Picking out a crystal of wanted band gap from crystals of three elements

Target: a band gap of 2.982 eV, within 0.300 eV, from a pool of 12 crystals of three elements. Each run covers one candidate, using HSE06 in VASP 6.6.1. All crystal structures used here come from an earlier relaxation with PBEsol.

The table below lists the mean atomic mass of each candidate, which is already known.

```json
[
  {"candidate": "Ca2RuH6", "structure": "Fm-3m", "mean atomic mass (u)": 21},
  {"candidate": "ZnBeSe2", "structure": "P-4m2", "mean atomic mass (u)": 58},
  {"candidate": "HfAlCu", "structure": "half-Heusler", "mean atomic mass (u)": 90},
  {"candidate": "Mg2SeS", "structure": "R-3m", "mean atomic mass (u)": 40},
  {"candidate": "MgCdF4", "structure": "Cmmm", "mean atomic mass (u)": 35},
  {"candidate": "SrMn2As2", "structure": "P-3m1", "mean atomic mass (u)": 69},
  {"candidate": "Li3ClO", "structure": "Pm-3m", "mean atomic mass (u)": 14},
  {"candidate": "NbAlO4", "structure": "P2_12_12", "mean atomic mass (u)": 31},
  {"candidate": "GaAlN2", "structure": "R3m", "mean atomic mass (u)": 31},
  {"candidate": "Ge3SnO8", "structure": "C2/m", "mean atomic mass (u)": 39},
  {"candidate": "AlBiS3", "structure": "R3c", "mean atomic mass (u)": 66},
  {"candidate": "Al2Ga3Sb5", "structure": "R3m", "mean atomic mass (u)": 87}
]
```

For crystals of three elements, earlier results mostly pair a higher mean atomic mass with a smaller band gap. Candidates are picked with this in mind.

1. For Ca2RuH6, the first candidate, the result is 3.965 eV.
2. Above target, so we choose a higher mean atomic mass. NbAlO4 (31 u) gives 3.792 eV.
3. With the result too high, we turn to Mg2SeS, which has a higher mean atomic mass (40 u). Result: 2.884 eV.

Here the search ends, since this is the crystal that was looked for.